Locating the biaxial strain in the (001) plane that yields a desired mean nearest-neighbour distance for EuGa2Se2S2 (Pm)

For EuGa2Se2S2 (Pm), we vary the biaxial strain in the (001) plane until the mean nearest-neighbour distance matches 2.460 Å to within 0.001 Å, calculated with PBE in VASP. Runs can be carried out only at -1.5, 0, +1.5 and +3 %, with no intermediate settings.

We start at +1.5 % and obtain 2.471 Å.

-1.5 % is chosen next because the value is too high and stretching a crystal usually moves its atoms apart. This run gives 2.460 Å.

No further adjustment is required, as this result meets the tolerance.